The question was at which biaxial strain in the (001) plane the density of Mn3MoO8 (P2/m) would reach 5.53 g/cm³, within 0.01 g/cm³, and we answered it with PBE calculations in Quantum ESPRESSO. Only the settings -2, -1, 0, +1 and +2 % are admissible for the calculations.

We opened with a run at 0 %. It returned 5.43 g/cm³. Since stretching a crystal usually lowers its density, and our value was too low, we went to −1 % next. It came out at 5.48 g/cm³. Going by a straight line through the two latest results, the target sat at roughly −2.0 %. The closest setting on offer was −2 %, which came out at 5.53 g/cm³. This was close enough to 5.53 g/cm³, so no further runs were needed.